Setting the surface energy of Si3GeC2 (I-4m2) through the thickness of a film with (100) faces

At which thickness of a film with (100) faces does the surface energy of Si3GeC2 (I-4m2) reach 1.59 J/m², within 0.01 J/m²? PET-OMAD-S calculations in UPET answer this. Calculations are available only at the following settings: 4.9, 6.5, 8.1 and 9.8 Å.

A first run is made at 6.5 Å. It gives 1.43 J/m². Since the value is too low and its trend unknown, a second run is made at 8.1 Å. It yields 1.40 J/m². Since the last step went in the wrong direction, the search turns to 4.9 Å, which gives 1.59 J/m². This is within the tolerance, which ends the search after three runs.